This search looked among 11 crystals that contain phosphorus for one with a band gap of 0.99 eV, within 0.08 eV. Candidates were calculated one after another using TASK in GPAW 26.7.0. The crystal structures had been relaxed with r2SCAN before these calculations.

The table below gives the known mean atomic mass of each candidate.

| candidate | structure | mean atomic mass (u) |
|---|---|---|
| Al2InP3 | I-4m2 | 44 |
| Ga4SbP3 | Amm2 | 62 |
| AuP2 | P2_1/c | 86 |
| In4SbP3 | P-43m | 84 |
| In2AsP | P3m1 | 84 |
| Li3P | P6_3/mmc | 13 |
| GaP | wurtzite | 50 |
| Na2Mg2SbP | P4mm | 41 |
| CaMgSi2P4 | I-4 | 31 |
| In4BiP3 | P-43m | 95 |
| In4AsP3 | P-43m | 78 |

Among crystals that contain phosphorus, a higher mean atomic mass mostly went with a smaller band gap in earlier results, and the search made use of this. First, CaMgSi2P4 was calculated, giving 2.19 eV. Being too high, this pointed to a crystal with a higher mean atomic mass. The choice was In4AsP3, with 78 u, and it gave 1.45 eV. The result was above the target, and the next candidate was chosen with a higher mean atomic mass. This was AuP2 (86 u), which gave 0.27 eV. To raise the value, a lower mean atomic mass was needed. In4SbP3, with a mean atomic mass of 84 u, came next and gave 0.94 eV. The search ended here, since this crystal was the one being looked for.